Which biaxial strain in the (001) plane gives ZrHf3Si4 (Pm) the strain normal to the plane we want

What biaxial strain in the (001) plane puts the strain normal to the plane of ZrHf3Si4 (Pm) at −1.798 %? Within 0.200 % is good enough. We try settings one by one with PBE in CP2K. We can't pick any setting we like. We can run at -2.4, -1.2, +1.2 and +2.4 %, and only there.

The first run is at −2.4 %, and it gives 2.082 %. The last value was too high. We know a crystal that is stretched in a plane usually gets thinner across it. That tells us the side to search. −1.2 % is next, and it gives 1.000 %. A linear estimate from the last two runs says about +1.9 %. Closest available is +2.4 %. It gives −1.838 %. Close enough to −1.798 %. We can stop.